The in-plane stress of WMoN2 (P3m1) as a function of biaxial strain in the (10-10) plane: locating a target value

We want to find the biaxial strain in the (10-10) plane at which WMoN2 (P3m1) has an in-plane stress of −4.11 GPa, to within 0.90 GPa. The calculations are done with PET-MAD-S 1.6 in UPET 0.3.1. Each run must use one of the settings -2, -1, +1 and +2 %. Other settings are not available.

We start at −2 % and obtain −8.05 GPa. Known from physics: more stretching needs more tensile stress. With the current value too low, the search moves to +1 % and obtains 4.62 GPa. The last two runs, joined by a straight line, point to roughly −1.1 %. At −1 %, the nearest setting available, the result is −4.39 GPa. That is close enough to the target, and no further run is needed.

All of the runs discussed so far are gathered below, in the order in which they were made.

| strain (%) | in-plane stress (GPa) |
|---|---|
| −2 | −8.05 |
| 1 | 4.62 |
| −1 | −4.39 |